## Finding the biaxial strain in the (001) plane that gives NbFeTe4 (Pm) the wanted density

I want to find the biaxial strain in the (001) plane at which NbFeTe4 (Pm) has a density of 7.46 g/cm³, to within 0.02 g/cm³. The runs use rev-vdW-DF2 in VASP 6.6.1. Runs are possible only at the following settings: -3, -1.5, 0, +1.5 and +3 %.

The first run, at -1.5 %, gives 7.56 g/cm³.

The value so far is too high. Since stretching a crystal usually lowers its density, the next run moves to +1.5 %, which gives 7.34 g/cm³.

A straight line through the last two runs reaches the target at about -0.1 %. The nearest available setting is 0 %, which gives 7.45 g/cm³.

The target of 7.46 g/cm³ is now met within the tolerance, so the search ends after three runs.